Finding the biaxial strain in the plane normal to [111] that gives Sn (diamond) a wanted pressure

Question: what biaxial strain in the plane normal to [111] gives Sn (diamond) a pressure of -0.9 GPa, within 0.1 GPa? Runs at several settings with PBEsol in the unnamed code answer it. The calculations are limited to -2.5, -2.08, -1.67, -1.25, -0.83, -0.42, +0.42, +0.83, +1.25, +1.67, +2.08 and +2.5 %, and no other settings are possible.

We start at +0.83 % and obtain -0.5 GPa. So far the result is too high. From physics we know that stretching a crystal lowers the pressure in it. Following that, the next run is at +1.25 %, which gives -0.7 GPa. The linear estimate from the last two runs is about +1.67 %. The nearest setting that can be used is +1.67 %. It gives -0.9 GPa. With this, the target -0.9 GPa is met within the tolerance. The search is complete.